**Finding the pressure that gives SrTiSi2 (Pmc2_1) the density we want**

Our task is to find the pressure at which SrTiSi2 (Pmc2_1) has a density of 3.641 g/cm³, within 0.030 g/cm³. We shall do this by running PBE calculations in CP2K 2026.2. We are limited to a fixed set of settings here, namely 0, 2, 4 and 8 GPa, so no other values can be chosen.

A first run at 0 GPa returns 3.521 g/cm³. At the moment the value is too low. It helps to recall that pressure raises the density. Following this, we choose 4 GPa, and the result is 3.769 g/cm³. Using a linear estimate based on the last two runs, the target should lie at about 1.9 GPa. We try 2 GPa, the nearest available setting, which gives 3.648 g/cm³. This is within the tolerance, so the search ends here.

To sum up, the following table gathers the runs described so far, listed in the order in which they were done.

\begin{tabular}{lr}
\hline
pressure (GPa) & density (g/cm³) \\
\hline
0 & 3.521 \\
4 & 3.769 \\
2 & 3.648 \\
\hline
\end{tabular}